**Adjusting the pressure to set the volume per atom of Ge (P6_3/mmc)**

We seek the pressure at which Ge (P6_3/mmc) has a volume per atom of 22.144 Å³, to within 0.080 Å³, and determine it with r2SCAN calculations in VASP. Calculations are available only at the following settings: 0, 1.5, 3 and 6 GPa.

The search starts at 0 GPa, where the calculation gives 22.858 Å³. It helps here to recall that pressure lowers the volume per atom. The value obtained so far is too high, so the next run uses 1.5 GPa, on the side this indicates, and yields 22.400 Å³. Drawing a straight line through the last two results, we expect the target at about 2.3 GPa. The closest setting we can use is 3 GPa. It gives 21.984 Å³. The available settings do not allow the target of 22.144 Å³ to be met within the tolerance. The two neighbouring settings 1.5 GPa and 3 GPa bracket it, and 3 GPa comes nearer, with 21.984 Å³. A straight line between their results meets the target at about 2.4 GPa.